**Finding the biaxial strain in the (001) plane that gives SrTiGeO5 (P2_1/c) a chosen in-plane stress**

The task is to find the biaxial strain in the (001) plane at which SrTiGeO5 (P2_1/c) has an in-plane stress of 2.28 GPa, within 0.50 GPa, using MACE-MPA-0+D3(BJ) in MACE. Calculations are available only at -2.4, -1.2, +1.2 and +2.4 %.

The first result, at +2.4 %, is 4.77 GPa. So far the result is too high, and more stretching needs more tensile stress. The search therefore continues with +1.2 %, giving 2.52 GPa. This meets the target of 2.28 GPa within the tolerance after two runs.